### Finding the strain along [001] under uniaxial stress that gives Bi2SeO2 (I4/mmm) a desired minimum direct gap

For Bi2SeO2 (I4/mmm), the strain along [001] under uniaxial stress is sought at which its minimum direct gap comes to 1.961 eV, within 0.008 eV, by means of mBJ calculations performed with VASP. Before these calculations were carried out, the crystal structures had been relaxed with a different method, PBEsol. Calculations are available only at -4.5, -3, -1.5 and 0 %, so the answer can be given only in terms of these settings.

The first setting tried is 0 %, which gives 2.011 eV.

With the first run at one end of the range producing a value that was too high, only settings lying on one side were left to examine. Of these, -1.5 % came next, and the result was 1.960 eV. The result is thus within the tolerance, which concludes the search after two runs.